The question addressed here is which biaxial strain in the (001) plane gives BeNi (CsCl type) a strain normal to the plane of −1.18 %, to within 0.20 %. Runs are carried out with PBEsol in VASP. The set of permitted settings is limited to -1.6, -0.8, +0.8 and +1.6 %, and any run must use one of these.

Starting at −0.8 % yields 1.28 %.

The value so far is too high. Since a crystal that is stretched in a plane usually gets thinner across it, the next setting lies on the side this indicates, and +1.6 % gives −1.78 %.

A straight line through the last two runs reaches the target at about +1.13 %. The nearest available setting is +0.8 %, which gives −1.08 %.

This falls within tolerance, so the search is complete after three runs.